Which of 9 films with (110) faces has an ionisation energy of 7.20 eV, within 0.10 eV? The ionisation energy is calculated for one candidate at a time with PBE in VASP. Structures were relaxed beforehand with LDA.

Earlier calculations give the band gap of each candidate. They are listed below.

```
candidate        crystal structure                    film  band gap (eV)
Ge(110)                     I4/mmm        12.2 Å, H-capped          0.576
K2Se3(110)                  Cmc2_1                   6.0 Å          1.430
AlN(110)               zinc blende                  18.5 Å          2.874
SnPb2TeSe2(110)             I4/mmm                   9.2 Å          0.257
MgO(110)                         –  8 Å, Mg at the surface          2.878
MgV2O6(110)                   C2/m                  12.7 Å          2.541
Ta2O5(110)                    Cmmm                  11.0 Å          2.495
Na2S(110)             antifluorite                  15.8 Å          2.384
NbBO4(110)                I4_1/amd                   4.4 Å          2.554
```

Earlier data on films with (110) faces link the band gap to the ionisation energy. A larger band gap there mostly means a higher ionisation energy. This directs the search.

1. The first run is for Ge(110). Its ionisation energy is 4.38 eV.
2. The result is below the target. The next candidate should have a larger band gap. MgV2O6(110), at 2.541 eV, gives 7.26 eV.

That is close enough to 7.20 eV. This crystal is the one looked for.